The task is to find, among 9 crystals of space group R3m, a crystal with a minimum direct gap of 1.32 eV, to within 0.06 eV, calculating one candidate at a time with PBE+D4 in CP2K 2026.2.

From earlier calculations we already know the mean nearest-neighbour distance of each candidate, which is listed here:

```
candidate,mean nearest-neighbour distance (Å)
Al4TeSeS2,2.44
As2Te2Se,2.78
CuSbSeO,2.30
In4TeSeS2,2.66
As2Te2S,2.73
KBrO3,1.95
Ga4TeSeS2,2.44
MgZn3CdS5,2.36
InSbSe3,2.78
```

What guides the choice is a trend in earlier results for crystals of space group R3m: where the mean nearest-neighbour distance is larger, the minimum direct gap is mostly smaller.

First up is As2Te2Se, which gives 0.21 eV.

Since that is too low, Ga4TeSeS2, with a smaller mean nearest-neighbour distance of 2.44 Å, is next. Result: 0.31 eV.

We're below the target, so we pick CuSbSeO, whose mean nearest-neighbour distance of 2.30 Å is smaller. That gives 0.95 eV.

The value is too low. The next choice is therefore KBrO3, which has a smaller mean nearest-neighbour distance of 1.95 Å, and its result is 3.39 eV.

So here is where the search ends up. Going by the results so far and the rule we used to steer it, the crystal we want should have its mean nearest-neighbour distance somewhere between 1.95 Å and 2.30 Å, but none of the untried candidates falls in that window. After four runs, the closest we got was the value of CuSbSeO, at 0.95 eV.